Among 12 crystals that contain lithium, I looked for one with a density of states near the Fermi level of 0.50 states/eV per atom (within 0.01 states/eV per atom), calculating candidates one by one with PBE+D3 in CP2K 2026.2. The mean atomic mass is already known for all candidates:

| candidate | mean atomic mass (u) |
|---|---|
| LiAlAg2 (Heusler) | 62.42 |
| Li3In (Fm-3m) | 33.91 |
| LiGaAg2 (Heusler) | 73.10 |
| LiIn (R-3m) | 60.88 |
| Li3Ga (Fm-3m) | 22.64 |
| LiAg2Sb (Heusler) | 86.11 |
| LiHg (CsCl type) | 103.77 |
| LiAu (CsCl type) | 101.95 |
| Li3Ag (Fm-3m) | 32.17 |
| Li3Cd (Fm-3m) | 33.31 |
| Li3Mg (Fm-3m) | 11.28 |
| LiZn (R-3m) | 36.16 |

Earlier results for crystals that contain lithium show that those with a higher mean atomic mass mostly have a lower density of states near the Fermi level, and this is used to guide the choice of candidates. The calculation for LiZn, the first candidate, gives 0.32 states/eV per atom. That is too low, so the next candidate should have a lower mean atomic mass: Li3Ga, at 22.64 u. It gave 0.38 states/eV per atom. The value is too low. Moving to a lower mean atomic mass, the next candidate was Li3Mg, with 11.28 u, and it gave 0.50 states/eV per atom. This is the crystal in question, and the search ends after three runs.